Which pressure gives Mg2ZnO3 (Pmmm) a volume per atom of 9.41 Å³, within 0.02 Å³? We answer this with PBEsol calculations in GPAW 26.7.0. We restrict the search to 0, 1.5, 3, 4.5 and 6 GPa, since these are the only settings at which a run is possible.

Our first setting is 4.5 GPa. It gives 9.26 Å³.

So far the result is too low. We know that pressure lowers the volume per atom. This points us to 1.5 GPa, and the run there gives 9.41 Å³. We are now within the tolerance, so no further run is needed. The search takes two runs in total.